# Search over the share of Si replaced by As for a desired distance to the site's neighbours of Si (Ia-3)

Which share of Si replaced by As gives Si (Ia-3) a distance to the site's neighbours of 2.4499 Å, within 0.0009 Å? To find out, we ran SevenNet-0 calculations in SevenNet at several settings. We were able to run the calculations at 0, 1.56, 3.12 and 6.25 %, and at no other settings.

The first run, at 0 %, gives 2.3826 Å. With the first run at the extreme setting and its value too low, there is no room to move outward. The search proceeds with 1.56 % and obtains 2.4502 Å. Since this matches the target of 2.4499 Å within the tolerance, no further runs are needed.